Tuning the volume per atom of CrN (P6_3/mmc) by strain along [1-100] under uniaxial stress

The aim was to find the strain along [1-100] under uniaxial stress at which the volume per atom of CrN (P6_3/mmc) reached 7.77 Å³, within 0.01 Å³. This was done with PBEsol calculations in SIESTA. The calculations were restricted to the settings -3, -2, -1 and 0 %, and no other values were accessible.

At 0 %, the first run gave 7.86 Å³. The result up to this point had been too high. As stretching a crystal usually gives it more volume, -1 % lay on the side that should correct this, and it gave 7.81 Å³. A linear estimate from the last two runs put the target at about -1.8 %, so the next run was made at the nearest available setting, -2 %. It gave 7.77 Å³. The search was therefore finished, having reached 7.77 Å³ within the tolerance.

Each run described above appears in the table below, ordered by when it was made.

```
strain (%)  volume per atom (Å³)
0                           7.86
-1                          7.81
-2                          7.77
```